### Searching among aluminium-doped crystals that contain zinc for a prescribed substitution energy

Among 13 aluminium-doped crystals that contain zinc, the aim is a substitution energy of -0.43 eV (tolerance 0.10 eV). Candidates are calculated one by one using PET-OMAD-S in UPET 0.3.1.

Earlier calculations give the distance to the site's neighbours of each candidate:

| candidate | crystal structure | defect | mean distance to neighbours (Å) |
|---|---|---|---|
| Zn2SeS | P-4m2 | Al-doped, cell of 32 atoms | 2.299 |
| LaZn | CsCl type | Al-doped, cell of 32 atoms | 3.199 |
| ZnCdTe2 | P3m1 | Al-doped, cell of 36 atoms | 2.640 |
| Mg3Zn2O5 | C2/m | Al-doped, cell of 30 atoms | 1.976 |
| ZnCdSe2 | P-4m2 | Al-doped, cell of 32 atoms | 2.428 |
| MgZn2CdS4 | P3m1 | Al-doped, cell of 32 atoms | 2.285 |
| MgZnO2 | Ama2 | Al-doped, cell of 32 atoms | 1.804 |
| ZnPt6Sn | P4/mmm | Al-doped, cell of 32 atoms | 2.751 |
| Mg3Zn5O8 | P3m1 | Al-doped, cell of 48 atoms | 1.803 |
| Zn3SeS2 | Imm2 | Al-doped, cell of 30 atoms | 2.346 |
| CdZnS2 | P-4m2 | Al-doped, cell of 32 atoms | 2.292 |
| La2Zn2SbAsO2 | P4mm | Al-doped, cell of 32 atoms | 2.806 |
| MgZn5O6 | R3 | Al-doped, cell of 48 atoms | 1.801 |

For aluminium-doped crystals that contain zinc, a higher substitution energy has mostly been found together with a larger distance to the site's neighbours, and the selection relies on this. Starting with Al-doped Zn3SeS2, we obtain a substitution energy of 0.09 eV. The result exceeds the target. We turn to Al-doped Mg3Zn2O5, whose distance to the site's neighbours is smaller at 1.976 Å, and obtain -1.81 eV. A straight line through the last two results puts the target at a distance to the site's neighbours of about 2.245 Å. Of the remaining candidates, Al-doped MgZn2CdS4 comes nearest (2.285 Å) and gives -0.63 eV. Linear estimation gives a distance to the site's neighbours of about 2.337 Å for the target. Among the candidates left, Al-doped Zn2SeS lies nearest at 2.299 Å, and its result is -0.03 eV. The value is too high. Next comes Al-doped CdZnS2, with a smaller distance to the site's neighbours of 2.292 Å, giving -0.54 eV. Within the candidate set, the search yields no hit. The expected distance to the site's neighbours of the wanted crystal, inferred from the results and the guiding rule, lies between 2.292 Å and 2.299 Å. No untried candidate falls in this range. The closest computed value is -0.54 eV, for Al-doped CdZnS2.